Which of 10 crystals that contain nitrogen has a band gap of 3.57 eV, within 0.09 eV? We calculate the band gap one candidate at a time with PBEsol0 in VASP. The crystal structures used here had been relaxed beforehand with a different method, r2SCAN.

The mean atomic mass is already known for every candidate and is listed in the table below.

```
candidate       structure  mean atomic mass (u)
YSc6GaN8              P-1                 33.78
In3BN4               P3m1                 51.41
YScB4N6                Cm                 21.76
ScIn3N4              P3m1                 55.68
Sc2In2N3F3             C2                 41.86
Sc5InN6            P4/mmm                 35.30
AlIn3N4             P-43m                 53.43
ScAl2Ga2InN6           Cm                 36.44
AlN           zinc blende                 20.49
Al4Ga3InN8             Cm                 34.00
```

Previous results for crystals that contain nitrogen suggest that their band gap mostly falls as the mean atomic mass rises, being smaller where the mean atomic mass is higher. This relation guided which candidates were tried.

Starting with AlIn3N4, the calculated band gap is 2.16 eV. The result is below the target, so Sc2In2N3F3, with a lower mean atomic mass of 41.86 u, is calculated next and gives 3.55 eV. This is the crystal that was sought, and the search ends here.